The search covers 8 crystals of space group Immm. Sought: a band gap of 5.55 eV within 0.05 eV, calculated with DD-RSH-CAM in the unnamed code, one candidate per run. Geometries come from an earlier relaxation with r2SCAN. Listed below, the mean atomic mass of every candidate, known beforehand.

| candidate | mean atomic mass (u) |
|---|---|
| SrZn2O3 | 44.40 |
| SrMg2O3 | 30.70 |
| HfTi3O8 | 37.51 |
| SrCd2O3 | 60.07 |
| Ti3SnO8 | 32.53 |
| SrCa2O3 | 35.96 |
| Ge3SnO8 | 38.72 |
| GeSn3O8 | 46.40 |

Guide for the search: in crystals of space group Immm, earlier results pair a higher mean atomic mass mostly with a smaller band gap.

Run 1: HfTi3O8. Result 4.48 eV. A lower mean atomic mass should raise the result. Candidate SrMg2O3 (30.70 u) gives 6.81 eV. Linear estimate from the last two results: mean atomic mass about 34.38 u. Closest remaining candidate SrCa2O3 (35.96 u) gives 5.56 eV. This crystal is the one sought. Search complete.